Using SIESTA with PBE+D3, the band gap is calculated for one candidate at a time, to find which of 12 crystals of three elements has a value of 2.498 eV, within 0.100 eV.

The following table shows the formation energy of the candidates, which is known from earlier calculations.

```
candidate	formation energy (eV/atom)
Si2SnO6 (C2)	-2.34
GaInSe2 (P-6m2)	-0.58
In5As3P2 (R3m)	-0.24
Cd5Te4Se (R3m)	-0.39
AlGa5N6 (Cm)	-0.83
Mg2HgS3 (P6_3mc)	-1.23
CdSnO2 (P4mm)	-1.12
BaSrO4 (Pmmn)	-2.06
CsRbO2 (Pmmn)	-1.27
CaMgF4 (Pmn2_1)	-3.81
Hg6PbTe7 (R3m)	-0.15
LiBiO3 (R-3)	-1.20
```

For crystals of three elements, previous calculations suggest that a higher formation energy usually goes together with a smaller value of the band gap. The search made use of this trend. In5As3P2 is calculated first, with a result of 0.000 eV. This is too low, so the next candidate has a lower formation energy: BaSrO4, with -2.06 eV/atom. It gives 2.543 eV. With this value inside the tolerance, this crystal is the one that was looked for.